## Finding the share of Te replaced by S at which Cd2TeSe (R3m) reaches a set mean nearest-neighbour distance

Sought is the share of Te replaced by S that brings the mean nearest-neighbour distance of Cd2TeSe (R3m) to 2.681 Å, to within 0.006 Å, as calculated with PET-OMAD-S in UPET 0.3.1. Only the following settings are available: 0, 25, 50, 75 and 100 %.

The first run, at 50 %, gives 2.604 Å. Since the value is too low and a single run gives no direction, a second run follows at 25 %, with 2.636 Å. Right direction, too short a step: 0 % is tried next and gives 2.679 Å. That result is close enough to the target of 2.681 Å, and the search stops after three runs.